Identifying a crystal with a target formation energy among crystals that contain aluminium

Which of 13 crystals that contain aluminium has a formation energy of 0.218 eV/atom, within 0.040 eV/atom? We calculated the formation energy with optB88-vdW in SIESTA, one candidate at a time. The known values of the mean atomic mass for the candidates are given in the following table.

| candidate | structure | mean atomic mass (u) |
|---|---|---|
| Al4Ni3Pt | P4/mmm | 59.89 |
| Al3Ag | P-6m2 | 47.20 |
| GaAlP2 | P-4m2 | 39.66 |
| AlIn5Sb6 | P3m1 | 110.97 |
| HfTi3AlN3 | P-6m2 | 48.89 |
| AlIn4Sb5 | R3m | 109.51 |
| AlGaInN3 | P3m1 | 42.26 |
| Al5As3P2 | R3m | 42.16 |
| Al7Sb3P4 | R3m | 48.43 |
| Cs3NbAl2C3 | P-62m | 64.63 |
| AlCo3 | Cu3Au type | 50.95 |
| Al4AsN3 | Cm | 28.11 |
| BaAlSi | P-6m2 | 64.13 |

The choice of candidates was guided by earlier results for crystals that contain aluminium, in which a higher mean atomic mass mostly goes with a higher formation energy.

The calculation for Al5As3P2, taken first, gives −0.675 eV/atom.

Since the result is too low, Cs3NbAl2C3, whose mean atomic mass is higher at 64.63 u, was calculated next, giving 0.239 eV/atom.

With the tolerance met, this crystal is identified as the one sought.